The aim here is to find which of 11 crystals of space group P4/mmm has a transverse speed of sound of 2.18 km/s within 0.08 km/s, calculating the transverse speed of sound with PBE in the unnamed plane-wave code for one candidate at a time.

Previous calculations supply the volume per atom for all candidates, listed in the table that follows.

| candidate | volume per atom (Å³) |
|---|---|
| GaInS2 | 20.889 |
| TaNbN2 | 10.784 |
| HfAl2PbO6 | 10.430 |
| BaSnSeO2 | 19.998 |
| KPd2As2 | 21.041 |
| InPt5Pb | 18.599 |
| Al2CoRh | 12.604 |
| MgZnS2 | 17.274 |
| TiTaC2 | 10.729 |
| MgZnTe2 | 25.458 |
| MgZnSe2 | 20.160 |

For crystals of space group P4/mmm, previous results indicate that the transverse speed of sound is mostly lower when the volume per atom is larger, and the search made use of this.

The first calculation, for BaSnSeO2, gives a transverse speed of sound of 2.76 km/s.

Since the result lies above the target, the next candidate has a larger volume per atom. It is KPd2As2, at 21.041 Å³, and it gives 1.77 km/s.

From a straight line through the last two results, the target should lie at a volume per atom of about 20.609 Å³. Among the remaining crystals, GaInS2, at 20.889 Å³, is closest and gives 2.19 km/s.

The value is close enough to 2.18 km/s to identify this crystal as the one sought, after three runs.